## Screening crystals that contain zirconium for a chosen shear modulus

This search covers 12 crystals that contain zirconium. The target is a shear modulus of 35 GPa, within 5 GPa, and each candidate gets its own PET-OMat-S run in UPET. Earlier calculations give the mean nearest-neighbour distance of each candidate. They are listed below.

\begin{tabular}{lrr}
\hline
candidate & structure & mean nearest-neighbour distance (Å) \\
\hline
Zr2Ti2CN3 & R3m & 2.2049 \\
ZrHfNi2Si4 & Pm & 2.4636 \\
Zr2MnAl & Heusler & 2.8520 \\
SrZrNi10 & P6/mmm & 2.4727 \\
ZrWSi4 & F222 & 2.5734 \\
ZrTiAg & P4/nmm & 2.8722 \\
ZrW2N3 & P-3m1 & 2.1823 \\
Zr3Hf3AlSn & R3 & 2.8392 \\
ZrTiC2 & Pmmn & 2.2231 \\
Zr4Nb2C3N3 & P-3m1 & 2.2809 \\
Zr2NbGe6 & C222 & 2.7242 \\
ZrNb3Mo2C3 & P3m1 & 2.1781 \\
\hline
\end{tabular}

Earlier results for crystals that contain zirconium show that a larger mean nearest-neighbour distance mostly goes with a lower shear modulus. This guides the choice.

For Zr2NbGe6, the first candidate, the shear modulus is 79 GPa. Too high. Next is ZrTiAg, whose mean nearest-neighbour distance is larger, at 2.8722 Å. The result is 32 GPa. This crystal fits, and the search is done after two runs.